### Identifying a crystal with a specified mean nearest-neighbour distance among crystals of space group I4_1/amd

The task is to identify, among 8 crystals of space group I4_1/amd, one with a mean nearest-neighbour distance of 1.83 Å within 0.02 Å. Calculations with r2SCAN in the unnamed plane-wave code are carried out for one candidate at a time.

Each candidate's mean atomic mass, known beforehand, is given in the following table.

```
candidate  mean atomic mass (u)
TaAlO4                    45.32
MgWO4                     45.36
BaAg2O2                   77.01
BiVO4                     53.99
AuCl                     116.21
ZrHfC2                    73.43
LaMg2                     62.51
MnB                       32.87
```

Among crystals of space group I4_1/amd, earlier results indicate that a higher mean atomic mass mostly goes with a larger mean nearest-neighbour distance. The selection of candidates is guided accordingly.

The search started from TaAlO4, for which the calculated mean nearest-neighbour distance is 1.77 Å. Since the value falls short of the target, the next candidate was chosen with a higher mean atomic mass. This is MgWO4, at 45.36 u, and the result was 1.82 Å. This crystal is therefore the one sought, and the search is concluded after two runs.